# Screening crystals that contain bismuth for a target minimum direct gap

We have 9 crystals that contain bismuth and want the one whose minimum direct gap is 3.36 eV, give or take 0.10 eV. Each candidate is calculated separately with PBEsol in GPAW. Before these calculations, the structures had been relaxed with a different method, PBE. The mean atomic mass of each candidate, known in advance, is listed here.

| candidate | mean atomic mass (u) |
|---|---|
| Ba2TaBiO6 (Pmm2) | 76.1 |
| Sr2VBiO6 (I4/m) | 53.1 |
| NbBiTe5 (Pm) | 134.3 |
| TaSn2BiO6 (Pmm2) | 72.3 |
| ScBBi2O6 (R3) | 57.0 |
| Bi2Sb2Te5Se (Pm) | 137.8 |
| CsZr2BiO6 (P4/mmm) | 62.0 |
| KZr2BiO6 (Amm2) | 52.7 |
| Ba2TaBiO6 (C2/m) | 76.1 |

Looking at earlier results for crystals that contain bismuth, the ones with a higher mean atomic mass mostly show a smaller minimum direct gap, so the mean atomic mass serves as a guide in the choice.

I started with TaSn2BiO6, which gives 1.86 eV. To bring the value up, the next candidate needs a lower mean atomic mass. That is KZr2BiO6, with 52.7 u, which gives 3.79 eV. A straight line through the last two results puts the target at a mean atomic mass of about 57.1 u. Of the remaining candidates, ScBBi2O6 comes nearest (57.0 u), and it gives 3.35 eV. So this crystal is the one, found after three runs.